The band gap of GeBi3SbTe7 (P3m1) depends on the biaxial strain in the (0001) plane. Runs with rev-vdW-DF2 in VASP 6.6.1 are used to find where it comes to 0.26 eV, within 0.01 eV. Runs can only be done at -1.2, 0, +1.2 and +2.4 %. Nothing in between is available.

At 0 %, the first calculation yields 0.32 eV. Too high so far, and one run alone gives no direction. At +2.4 %, the second run yields 0.21 eV.

A straight line through the two latest runs crosses the target at about +1.3 %. The run at +1.2 %, nearest to this, gives 0.26 eV. That is close enough to the target of 0.26 eV, so the search stops here after three runs.